**The effective electron mass of crystals that contain gallium: locating a target value**

Calculations with PBEsol in VASP 6.6.1 are used to search 15 crystals that contain gallium for one with an effective electron mass of 0.190 mₑ, within 0.020 mₑ. Only one candidate is calculated at a time. The band gap of each candidate is known from earlier calculations and is listed in the table below.

| candidate | structure | band gap (eV) |
|---|---|---|
| AlGaB2O6 | R32 | 4.58 |
| Ga5SbAs2P2 | Imm2 | 0.43 |
| Ga2BiSe4 | P4/nnc | 1.83 |
| Li2AlGaSe4 | Pc | 2.33 |
| Zn2GaAgSe4 | I-42m | 0.69 |
| YGaCu2O4 | Imm2 | 1.24 |
| LiGaSeS | I2_12_12_1 | 2.55 |
| Y3Ga3In2N8 | Cm | 1.13 |
| ScGa3In2N6 | P31m | 1.46 |
| YAl3Ga3InN8 | Pm | 1.89 |
| Ga4InAsP4 | I-4 | 1.24 |
| Ga5BN6 | R3 | 2.36 |
| Y6AlGaN8 | P3m1 | 1.10 |
| Y3Sc2Ga3N8 | Cm | 1.39 |
| Y3Al4GaO12 | R3 | 3.58 |

Among crystals that contain gallium, a larger band gap has mostly been found to go with a larger effective electron mass. The choice of candidates is guided accordingly.

1. The first candidate chosen is YAl3Ga3InN8. Its effective electron mass is calculated as 0.224 mₑ.
2. A value above the target calls for a crystal with a smaller band gap. The choice falls on Ga2BiSe4 (1.83 eV), which yields 0.279 mₑ.
3. Against expectation, Ga2BiSe4 has taken the search further from the target. Thus the band gap alone does not decide the outcome, and further candidates must be tried. Since the result exceeds the target, the next candidate should have a smaller band gap. ScGa3In2N6 is chosen (1.46 eV), and 0.190 mₑ is obtained.

This crystal meets the target within the tolerance, and no further candidates are examined after three runs.